# Adjusting strain along [111] under uniaxial stress to reach a target transverse strain in SrGe2PbO6 (Fm-3m)

Calculations at the PBEsol level in GPAW are used here to find at which strain along [111] under uniaxial stress the transverse strain of SrGe2PbO6 (Fm-3m) equals -0.29 %, within 0.03 %. For now, the runs are limited to the settings -1.5, -0.75, +0.75 and +1.5 %.

At -1.5 %, the first result is 0.30 %. The value so far is too high. Because a crystal that is stretched in one direction usually shrinks across it, the next run uses +0.75 %, which gives -0.14 %. From the last two runs, a straight line puts the target at about +1.52 %. Closest to that is +1.5 %, with a result of -0.28 %. This lies within the tolerance, so the search ends here.